The task is to find, among 11 crystals of space group I4/mmm, one with a density of 3.84 g/cm³ within 0.20 g/cm³. Candidates are calculated one by one with LDA in SIESTA.

The table lists the known mean atomic mass of every candidate.

<table>
<tr><th>candidate</th><th>mean atomic mass (u)</th></tr>
<tr><td>SrRu2As2</td><td>88</td></tr>
<tr><td>Li2MgNb2O7</td><td>28</td></tr>
<tr><td>GaSe</td><td>74</td></tr>
<tr><td>Cs2FeCl4</td><td>66</td></tr>
<tr><td>K2Mg5Sn3</td><td>56</td></tr>
<tr><td>NbSi2</td><td>50</td></tr>
<tr><td>VAl3</td><td>33</td></tr>
<tr><td>AlSe</td><td>53</td></tr>
<tr><td>Sr2MoO4</td><td>48</td></tr>
<tr><td>InSe</td><td>97</td></tr>
<tr><td>Zr2Ag</td><td>97</td></tr>
</table>

Among crystals of space group I4/mmm, a higher mean atomic mass has mostly gone with a higher density in earlier results, and the search uses this as a guide. First comes InSe. Its density is 6.70 g/cm³. This is too high, so the next candidate has a lower mean atomic mass: K2Mg5Sn3, at 56 u. It gives 3.40 g/cm³. By a linear estimate, the target lies at a mean atomic mass of about 61 u. The next candidate is Cs2FeCl4, nearest at 66 u, with a result of 3.98 g/cm³. The result lies within the tolerance, so this crystal is the one sought. The search took three runs.